**Pressure as a means to set the lattice parameter b of ZrNbSi2 (Pmmm)**

The target is a lattice parameter b of 3.790 Å ± 0.002 Å for ZrNbSi2 (Pmmm). The required pressure is found from PBEsol runs in VASP. The accessible settings are restricted to 0, 2.5, 5, 7.5 and 10 GPa.

The run at 0 GPa returns 3.808 Å.

Because pressure usually shortens the lattice parameters, a value that is too high points to 5 GPa. It gives 3.791 Å.

This is within tolerance of the target, and no further runs are needed.